Runs with PBEsol in GPAW are used to find the biaxial strain in the (0001) plane that brings the density of AlGaSbAs (P3m1) to 4.73 g/cm³, within 0.01 g/cm³. The choice is limited to -2, -1, 0, +1 and +2 %, since runs are possible only there.

The first run, at -1 %, gives 4.81 g/cm³.

The value so far is too high. Since stretching a crystal usually lowers its density, the next setting is 0 %, which gives 4.73 g/cm³.

The search therefore ends, since the result is within the tolerance.